Here the question is which of 10 crystals with the half-Heusler structure that contain carbon reaches a formation energy of 0.107 eV/atom, within 0.020 eV/atom. We answer it by calculating one candidate after another with PBEsol in VASP. For each candidate, earlier calculations already provide the volume per atom. The following table summarises these values.

```
candidate  volume per atom (Å³)
PtSiC                    13.309
NiSnC                    13.896
LiGaC                    10.002
GaCuC                    10.897
AlInC                    16.128
PdSiC                    13.039
NiGeC                    11.549
CuSiC                    11.706
NiPbC                    15.223
NiSiC                    10.443
```

Earlier results for crystals with the half-Heusler structure that contain carbon show that those with a larger volume per atom mostly have a higher formation energy, and this guides the choice of the next candidate. The search starts with GaCuC, whose formation energy comes out at 0.741 eV/atom. To bring the result down, the next candidate is LiGaC, whose volume per atom of 10.002 Å³ is smaller. It gives 0.106 eV/atom. This crystal is the one the search looks for, so the search ends.